To find the biaxial strain in the (001) plane at which SnSb (Pmna) has a mean nearest-neighbour distance of 3.013 Å, within 0.004 Å, a series of SevenNet-l3i5 calculations was run in SevenNet. Runs can be performed at -3, -2, -1 and 0 %, and at no settings in between.

Starting from −2 %, the first result is 3.001 Å.

At this point the result is too low. It is known that stretching a crystal usually moves its atoms apart. This points the search toward −1 %, where the value is 3.022 Å. Both neighbouring settings, −2 % and −1 %, miss the tolerance, although the target of 3.013 Å lies between their results. The search therefore reports −1 % as the closest, with 3.022 Å. Interpolating linearly between the two results gives an estimate of about −1.4 %.